## Worked example: which share of Ce replaced by Zr yields the wanted band gap for CeO2 (fluorite)

Exercise: find the share of Ce replaced by Zr for which the band gap of CeO2 (fluorite) equals 2.21 eV to within 0.07 eV. We use PBE, as implemented in CP2K. Runs are possible only at the settings 0, 25, 75 and 100 %.

Start with a run at 100 %. This gives 3.29 eV. The first setting lies at the end of the range. Its value is too high. So the search continues on the one side that is left, with 75 %. This gives 2.19 eV. The tolerance is met. The search took two runs.